The task is to find, among 9 crystals that contain hafnium, a crystal whose mean nearest-neighbour distance is 2.61 Å, to within 0.02 Å. Each candidate is calculated in turn with rSCAN in GPAW 26.7.0. The mean atomic mass is already known for every candidate and is listed in the table below.

```
candidate              mean atomic mass (u)
HfNi2 (cubic Laves)                    98.6
Ba2ZrHfO6 (P4/mmm)                     64.0
Hf2TaC3 (I4/mmm)                       95.7
ZrHfSe4 (I-4m2)                        97.6
HfOs (CsCl type)                      184.4
HfRhP (half-Heusler)                  104.1
HfPdGe (half-Heusler)                 119.2
HfS (NiAs type)                       105.3
LuHf (WC type)                        176.7
```

Earlier results for crystals that contain hafnium show that those with a higher mean atomic mass mostly have a larger mean nearest-neighbour distance, and this guides the choice of candidates. The first candidate is Ba2ZrHfO6, with a mean nearest-neighbour distance of 2.26 Å. As the value falls short of the target, a crystal with a higher mean atomic mass is chosen next. This is HfS, at 105.3 u, and the result is 2.61 Å. This crystal therefore meets the target, and the search stops after two runs.